Setting the strain normal to the plane of Mg2TeS (P3m1) by varying the biaxial strain in the (11-20) plane

We ask at which biaxial strain in the (11-20) plane the strain normal to the plane of Mg2TeS (P3m1) reaches 1.42 %, within 0.20 %. We answer this with PET-OMAD-S calculations in UPET 0.3.1. Calculations are available only at -2.4, -1.2, +1.2 and +2.4 %.

We begin with -2.4 %, which gives 2.78 %.

The current result is too high. It is known that a crystal that is stretched in a plane usually gets thinner across it. This points to +1.2 %, which yields -1.22 %.

A linear estimate places the target near -1.2 %. The closest available setting is -1.2 %. The run gives 1.36 %.

The search is complete after three runs, as this result lies within the tolerance.